# Locating the biaxial strain in the (110) plane at which SrTi2PbO6 (I-42m) attains a target mean nearest-neighbour distance

The target is a mean nearest-neighbour distance of 2.055 Å ± 0.002 Å for SrTi2PbO6 (I-42m). The biaxial strain in the (110) plane is varied and each setting is evaluated with SevenNet-0 in SevenNet. Calculations are available only at the following settings: 0, +0.75, +1.5 and +2.25 %.

At 0 %, the initial calculation yields 2.123 Å. An extreme setting was tried first. Its result was too high, which leaves only the settings on one side of it. Of these, +1.5 % is run next and gives 2.048 Å. The target lies between the results at 0 % and +1.5 %. So the next run is at +0.75 %, between them. It gives 2.054 Å. As this is within tolerance of the target value, no further runs are needed. Interpolating between the calculated points, 2.055 Å is reached at about +0.739 %.